## Matching a target effective hole mass within a set of crystals of space group P4mm

12 crystals of space group P4mm are candidates. Goal: effective hole mass 0.565 mₑ within 0.030 mₑ. The effective hole mass of each is computed in turn with r2SCAN in VASP. Band gap from earlier calculations, by candidate:

| candidate | band gap (eV) |
|---|---|
| ZrSnO3 | 1.6 |
| YSc2InN4 | 0.8 |
| LaYCu2Te2O2 | 1.5 |
| BaCd2AsP | 0.7 |
| YScAl2N4 | 0.6 |
| ScAl2InN4 | 1.0 |
| Sc2AlInN4 | 0.6 |
| SnPbI2F2 | 2.1 |
| SnPbBr2F2 | 2.4 |
| HfSnPb2O6 | 2.9 |
| CaTiPb2O6 | 0.9 |
| LaLuCu2Te2O2 | 1.5 |

For crystals of space group P4mm, earlier results indicate that band gaps and effective hole masses mostly rise together. Candidates are chosen accordingly.

1. YSc2InN4 is calculated first: 0.415 mₑ.
2. Below target. ScAl2InN4, whose band gap is larger at 1.0 eV, gives 0.559 mₑ.

This is the crystal that was sought. The search ends.